**Which of the crystals that contain carbon has the wanted elastic constant C12**

The question was which of 14 crystals that contain carbon had an elastic constant C12 of 112 GPa, within 4 GPa. I calculated the elastic constant C12 for one candidate at a time with PET-OMat-S in UPET. Earlier calculations had given the volume per atom for every candidate, listed below.

| candidate | structure | volume per atom (Å³) |
|---|---|---|
| VMoC2 | R-3m | 9.710 |
| HfTaVC3 | P-3m1 | 10.897 |
| NbAlC2 | P4/mmm | 10.752 |
| Ti2AlMoC2 | P6_3mc | 12.481 |
| Lu2Sc6CN | Fm-3m | 20.345 |
| VGeSnC | P3m1 | 18.613 |
| Zr4CN3 | Pm-3m | 12.356 |
| Si12Sn3C | P3m1 | 21.147 |
| Al2CO | R-3m | 10.149 |
| Si5Ge3Sn3C5 | R3m | 16.627 |
| Hf2W2CN3 | P-6m2 | 11.226 |
| TiMoSiC | R3m | 13.047 |
| NbW2CN2 | P-6m2 | 10.677 |
| Si3GeSn2C4 | P3m1 | 14.732 |

I relied on a trend seen in earlier results for crystals that contain carbon: a larger volume per atom mostly came with a lower elastic constant C12.

1. I started with Si12Sn3C, which gave 57 GPa.
2. Since the value was too low, I went for Si5Ge3Sn3C5, with a smaller volume per atom of 16.627 Å³. It came out at 57 GPa.
3. The result was below the target, so the next candidate needed a smaller volume per atom. I chose Zr4CN3 (12.356 Å³), which gave 111 GPa.

The result was within the tolerance, so the search among the crystals ended here after three runs.